The task is to find the biaxial strain in the (010) plane at which NdTaO4 (P2/c) has a strain normal to the plane of 1.950 %, within 0.200 %. Calculations with PBEsol, run in VASP, provide the answer. The available runs cover -2, -1, +1 and +2 % and nothing in between.

The search opens at +1 %, where the result is -0.987 %.

So far the result is too low, and a crystal that is stretched in a plane usually gets thinner across it. That points the search toward -1 %, where the value becomes 1.022 %.

Treating the change between the last two runs as linear, we expect the target near -1.9 %. The run at -2 %, the nearest available, gives 2.089 %.

This lies close enough to the target to end the search.

Listed below, in order of execution, are the runs that the text has just walked through.

```
strain (%)  normal strain (%)
1                      -0.987
-1                      1.022
-2                      2.089
```